### Searching among crystals of space group P2/m that contain iodine for a prescribed lattice parameter a

Using PBE+D3(BJ) in VASP 6.6.1, we calculate the lattice parameter a of 12 crystals of space group P2/m that contain iodine in sequence until one reaches 6.6232 Å within 0.0300 Å.

Each candidate's mean atomic mass, known in advance, is given in the table.

| candidate | mean atomic mass (u) |
|---|---|
| SnPb3I8 | 146.3 |
| GaCuI4 | 106.8 |
| NbGaP2I2 | 79.7 |
| MgPb3I8 | 138.4 |
| CaCdI4 | 110.0 |
| MgZnI4 | 99.5 |
| NbAlAs2I2 | 87.3 |
| NbInP2I2 | 87.2 |
| MnPbI2Cl2 | 97.8 |
| NbBiP2I2 | 102.9 |
| InAgI4 | 121.7 |
| NbAlP2I2 | 72.6 |

Guided by earlier results for crystals of space group P2/m that contain iodine, in which the lattice parameter a is mostly larger where the mean atomic mass is higher, the search proceeds accordingly.

1. The search begins with SnPb3I8. Its calculated lattice parameter a is 7.5220 Å.
2. The result exceeds the target. We turn to NbBiP2I2, whose mean atomic mass is lower at 102.9 u, and obtain 6.1758 Å.
3. From a straight line through the latest two points, the target corresponds to a mean atomic mass of about 117.3 u. We calculate InAgI4 (121.7 u), the closest match, and obtain 6.7115 Å.
4. A straight line through the last two results puts the target at a mean atomic mass of about 118.6 u. Of the remaining candidates, CaCdI4 comes nearest (110.0 u) and gives 6.8951 Å.
5. CaCdI4 departs from the rule of thumb, as its result lies further from the target. Factors beyond mean atomic mass play a role. Since the value lies above the target, we choose GaCuI4, a crystal with a lower mean atomic mass (106.8 u). It returns 6.6039 Å.

With the target of 6.6232 Å met, this crystal is the one sought, found after five runs.